At which pressure does AlCuRuW (Pmmm) have a density of 11.528 g/cm³, within 0.020 g/cm³? To find out, we run r2SCAN calculations in VASP 6.6.1 at several settings. Here the available settings are 0, 2.5, 5 and 7.5 GPa, and results exist for no others.

The first run, at 0 GPa, gives 11.173 g/cm³. As the value we have is too low, we use the fact that pressure raises the density to decide where to go next. This points to 2.5 GPa, for which the calculation gives 11.292 g/cm³. A linear estimate based on the last two runs gives about 7.5 GPa. The nearest possible setting, 7.5 GPa, yields 11.518 g/cm³. This meets the target of 11.528 g/cm³ within the tolerance, which ends the search.